Using EAM in LAMMPS, we search for the strain along [001] under uniaxial stress that gives Au (fcc) a uniaxial stress of 0.41 GPa, within 0.08 GPa. Calculations were possible only at -1.6, -0.8, +0.8 and +1.6 %.

Starting with +1.6 %, we get 1.01 GPa. The value so far is too high. Since more stretching needs more tensile stress, the next setting should lie on the side that corrects this, so we try +0.8 %, which gives 0.44 GPa. With this result inside the tolerance, we can stop the search.